On the choice of biaxial strain in the (001) plane for a given mean nearest-neighbour distance of NbC (rock salt)

At what biaxial strain in the (001) plane does NbC (rock salt) attain a mean nearest-neighbour distance of 2.250 Å, to within 0.002 Å? Calculations with MACE-MPA-0 in MACE are used to answer this. Calculations are available only at the following settings: 0, +1, +2 and +3 %.

At +1 %, the initial calculation yields 2.240 Å.

The result lies below the target. To establish which way to proceed, the calculation is repeated at +3 %, with the result 2.219 Å.

A straight line through the last two results reaches the target at about 0.0 %. The nearest available setting, 0 %, gives 2.251 Å.

With this result inside the tolerance, the search is complete after three runs.